The task is to find which of 9 crystals of space group C2/m that contain oxygen has a refractive index of 2.03, within 0.02. The refractive index is calculated for one candidate at a time with PBE in VASP.

Earlier calculations give the band gap of each candidate, listed in the table below.

| candidate | band gap (eV) |
|---|---|
| Mg4SiSnO8 | 2.964 |
| TiSi3O8 | 1.728 |
| Ta2O5 | 3.178 |
| Na2CO3 | 3.860 |
| NaTi2BiO6 | 2.807 |
| NaZr2BiO6 | 3.292 |
| ZrSi3O8 | 3.014 |
| CsLuS2O8 | 5.595 |
| Li2CO3 | 4.480 |

Earlier results for crystals of space group C2/m that contain oxygen show that those with a larger band gap mostly have a lower refractive index. This guides which candidate to try next. The search begins with NaTi2BiO6, whose refractive index is 2.13. That is too high, so the next candidate has a larger band gap: NaZr2BiO6, with 3.292 eV. It gives 2.03. This is the crystal the search was looking for.